To find which of 9 crystals that contain silicon has a minimum direct gap of 4.991 eV within 0.200 eV, I calculated the candidates one by one with rSCAN in Quantum ESPRESSO. The crystal structures had been relaxed with r2SCAN before these calculations. I used the already known mean atomic masses of the candidates, collected in the following table.

```
candidate     structure  mean atomic mass (u)
SiC         zinc blende                    20
TiSi2O6              C2                    22
K3SiF7           P4/mbm                    25
Mg2Si      antifluorite                    26
SiO2           P6_3/mmc                    20
CrSi2            P6_222                    36
Sr2Si      antifluorite                    68
SiO2             rutile                    20
SiO2             P6_222                    20
```

Earlier results for crystals that contain silicon show that those with a higher mean atomic mass mostly have a smaller minimum direct gap. I used this to guide the choice of the next candidate.

Starting with CrSi2, I obtain 0.719 eV. To raise the result, I turned to SiC, which has a lower mean atomic mass of 20 u. Its result is 5.083 eV. With this result, the crystal meets the target value 4.991 eV, and no further candidates were needed.